I want to find which of 10 crystals of space group P-3m1 that contain sulfur has a maximum zone-centre phonon frequency without LO shift of 348 cm⁻¹, within 1 cm⁻¹. I calculate the maximum zone-centre phonon frequency without LO shift for one candidate at a time with r2SCAN+rVV10 in VASP 6.6.1.

The mean atomic mass is already known for every candidate and is listed below.

\begin{tabular}{lr}
\hline
candidate & mean atomic mass (u) \\
\hline
ZrHfSe2S2 & 81.96 \\
TiSnS4 & 49.14 \\
SnSeS & 76.58 \\
GaInS2 & 62.17 \\
NbSn3S8 & 58.79 \\
NbPt3S8 & 77.89 \\
HfSeS & 96.51 \\
HfTiS4 & 59.10 \\
HfSnS4 & 70.91 \\
PtSnS4 & 73.67 \\
\hline
\end{tabular}

For crystals of space group P-3m1 that contain sulfur, earlier results suggest that when the mean atomic mass is higher, the maximum zone-centre phonon frequency without LO shift is mostly lower. That guides my next pick.

Starting with HfSeS, I get a maximum zone-centre phonon frequency without LO shift of 322 cm⁻¹. That falls short, so I went to a lower mean atomic mass with NbPt3S8 (77.89 u): 348 cm⁻¹. This is within tolerance, so the search ends here after two runs.